### Search over the pressure for a target mean nearest-neighbour distance of AlIr (CsCl type)

To locate the pressure giving a mean nearest-neighbour distance of 2.589 Å (within 0.001 Å) for AlIr (CsCl type), a series of PET-OMat-S calculations was run in UPET 0.3.1. The grid of settings comprised 0, 1.5, 3 and 6 GPa only.

A first calculation was made at 0 GPa and gave 2.610 Å. Because pressure usually brings the atoms closer together, and the result up to that point was too high, 3 GPa was chosen next. It gave 2.599 Å. A straight line through the last two runs reached the target at about 5.7 GPa. The nearest available setting was 6 GPa, which gave 2.589 Å. This agreed with the target of 2.589 Å within the tolerance, and no more runs were needed after three runs.

The following table summarizes every run carried out for this section, in chronological order.

```
pressure (GPa)  mean nearest-neighbour distance (Å)
0                                             2.610
3                                             2.599
6                                             2.589
```